**Screening crystals that contain strontium for a specified mean nearest-neighbour distance**

Task: search 12 crystals that contain strontium for a mean nearest-neighbour distance of 2.091 Å within 0.007 Å, running MACE-MPA-0+D3(BJ) in MACE for one candidate at a time.

The mean atomic mass of each candidate is already known:

| candidate | structure | mean atomic mass (u) |
|---|---|---|
| SrCaTi2O6 | I-42m | 31.94 |
| Sr2PbO4 | I4/mmm | 63.78 |
| Sr2ScNbO6 | Pmm2 | 40.91 |
| Sr2NbAlO6 | Fm-3m | 39.11 |
| Sr2ZrHfO6 | I4/m | 54.09 |
| Sr2ZrHfO6 | P4/mmm | 54.09 |
| SrCaLi4Nb4O14 | Amm2 | 31.29 |
| Ba3SrTaNbO9 | P3m1 | 61.16 |
| Sr2ZrHfO6 | Fm-3m | 54.09 |
| BaSrTi2O6 | Cm | 41.67 |
| SrTiN2 | P4/nmm | 40.88 |
| BaSrHfTiO6 | F-43m | 54.73 |

Use the trend found earlier for crystals that contain strontium: a higher mean atomic mass mostly means a larger mean nearest-neighbour distance.

The search begins with Sr2ScNbO6, giving 2.115 Å.

Since the value is too high, Sr2NbAlO6 follows, its mean atomic mass being lower at 39.11 u. It yields 2.090 Å.

This is the one looked for. It agrees with 2.091 Å within the tolerance.